# The shear strain between [1-100] and [0001] at which Ge (P6_3/mmc) attains a prescribed mean nearest-neighbour distance

At which shear strain between [1-100] and [0001] does Ge (P6_3/mmc) reach a mean nearest-neighbour distance of 2.5017 Å, within 0.0006 Å? This is answered with GFN1-xTB calculations in tblite. Only the settings 0, +1.5, +3 and +4.5 % are available for calculation.

Starting at 0 %, the result is 2.5059 Å. At the starting setting, which lies at one end of the range, the value came out too high. All remaining candidates lie on one side of this setting. Of these, +1.5 % was run next. Its result is 2.5016 Å. This result matches the target of 2.5017 Å within the tolerance. The search ends here, after two runs. Interpolating between the runs, the exact target of 2.5017 Å lies at about +1.47 %.